Among 9 crystals of space group Pm, we seek one with a longitudinal speed of sound of 6.0 km/s within 0.1 km/s. The longitudinal speed of sound is calculated for one candidate at a time with PBEsol in the unnamed plane-wave code. Previously calculated values of the mean nearest-neighbour distance are available for all candidates and are reported in the table that follows.

| candidate | mean nearest-neighbour distance (Å) |
|---|---|
| Al4Ga2Sb3As2P | 2.493 |
| PdPt3Si4 | 2.422 |
| Mg8TeSeS6 | 2.473 |
| GaInAsP | 2.462 |
| HfGeSn2O8 | 1.984 |
| Si7Pb | 2.378 |
| Si7Ge | 2.352 |
| Si7Sn | 2.374 |
| TaNbV2O10 | 1.773 |

The choice of the next candidate is informed by earlier results for crystals of space group Pm, in which the longitudinal speed of sound tends to be lower where the mean nearest-neighbour distance is larger. Calculation of the longitudinal speed of sound of Si7Ge, the first candidate, gives 7.9 km/s. This result is too high, so a crystal with a larger mean nearest-neighbour distance is chosen next: Al4Ga2Sb3As2P, with a mean nearest-neighbour distance of 2.493 Å. It gives 5.0 km/s. A linear estimate from the two most recent results suggests a mean nearest-neighbour distance of approximately 2.444 Å. The nearest remaining candidate is GaInAsP, with 2.462 Å, which yields 4.8 km/s. For GaInAsP, the value departed from the target against expectation, so the mean nearest-neighbour distance alone does not determine the outcome. The search proceeds nonetheless. With the result too low, Si7Pb is selected for its smaller mean nearest-neighbour distance (2.378 Å). Its calculated value is 6.0 km/s. Accordingly, this is the crystal in question, and the search ends here.